The task was to find which of 8 chlorine-doped crystals had a change in volume per atom of 3.723 %, within 0.200 %. The change in volume per atom was calculated with PBEsol in the unnamed code for one candidate at a time. We started from the distance to the site's neighbours of the candidates, which earlier calculations had already provided, as given below.

```json
[
  {"candidate": "Zr3O", "crystal structure": "P6_322", "defect": "Cl-doped, cell of 24 atoms", "mean distance to neighbours (Å)": 2.444},
  {"candidate": "SrCaRu2O6", "crystal structure": "Amm2", "defect": "Cl-doped, cell of 30 atoms", "mean distance to neighbours (Å)": 2.234},
  {"candidate": "LiInSe2", "crystal structure": "I4_1/amd", "defect": "Cl-doped, cell of 32 atoms", "mean distance to neighbours (Å)": 2.832},
  {"candidate": "Na2BiSbO4", "crystal structure": "C2", "defect": "Cl-doped, cell of 32 atoms", "mean distance to neighbours (Å)": 2.680},
  {"candidate": "PdTe", "crystal structure": "NiAs type", "defect": "Cl-doped, cell of 48 atoms", "mean distance to neighbours (Å)": 2.811},
  {"candidate": "LaBr3", "crystal structure": "P6_3/m", "defect": "Cl-doped, cell of 24 atoms", "mean distance to neighbours (Å)": 3.383},
  {"candidate": "AlP", "crystal structure": "zinc blende", "defect": "Cl-doped, cell of 54 atoms", "mean distance to neighbours (Å)": 2.639},
  {"candidate": "V5S4", "crystal structure": "I4/m", "defect": "Cl-doped, cell of 27 atoms", "mean distance to neighbours (Å)": 2.420}
]
```

We used a trend seen in earlier results for chlorine-doped crystals: a larger distance to the site's neighbours mostly went with a smaller change in volume per atom.

Cl-doped LiInSe2 was taken first, and its change in volume per atom came out at −0.642 %. The value fell short of the target, so the search turned to a crystal with a smaller distance to the site's neighbours, Cl-doped SrCaRu2O6 at 2.234 Å. The result was 4.328 %. Drawing a straight line through the last two results gave a distance to the site's neighbours of about 2.307 Å for the target. We chose Cl-doped V5S4, whose distance to the site's neighbours of 2.420 Å was nearest among those left, and obtained 0.142 %. No crystal was found. The guiding rule, together with the values obtained so far, narrowed the expected distance to the site's neighbours to the range from 2.234 Å to 2.420 Å, yet no candidate left untried lay within it. The nearest value came from Cl-doped SrCaRu2O6, which gave 4.328 %.